On the share of S replaced by Se required for a given longitudinal speed of sound of YS (rock salt)

The aim is to find the share of S replaced by Se at which the longitudinal speed of sound of YS (rock salt) equals 5.55 km/s, within a tolerance of 0.05 km/s. The calculations use PET-OMAD-S in UPET. The set of settings at which calculations were possible is limited to 0, 25, 50 and 75 %.

The search begins at 50 %, where the value obtained is 5.03 km/s.

Being too low, the first value calls for a second run, since the appropriate direction cannot be inferred from one result. At 75 %, the value is 4.61 km/s.

A straight line through the preceding two runs meets the target at approximately 19 %. Since 25 % is the nearest setting available, the calculation is made there, giving 5.18 km/s.

Since the last step fell short, the next run proceeds further in the same direction, to 0 %. It gives 5.52 km/s.

The result is therefore within the tolerance, and the search concludes.

All of the calculations mentioned in the preceding paragraphs are summarised below in chronological order.

\begin{tabular}{lr}
\hline
share replaced (\%) & longitudinal speed of sound (km/s) \\
\hline
50 & 5.03 \\
75 & 4.61 \\
25 & 5.18 \\
0 & 5.52 \\
\hline
\end{tabular}